Which value of the share of Sb replaced by As gives BiSb3Te5Se (Cm) the wanted formation energy

At which share of Sb replaced by As does the formation energy of BiSb3Te5Se (Cm) come to -0.11 eV/atom, within 0.01 eV/atom? We answered this with PBE+D3(BJ) calculations in VASP. Only 0, 33.3, 66.7 and 100 % are available as settings for the runs.

We started at 0 %. This gives -0.16 eV/atom. Since the first run used an extreme setting and came out too low, the search could only continue in one direction. 33.3 % was next and gave -0.11 eV/atom. This meets the target within the tolerance. The search required two runs.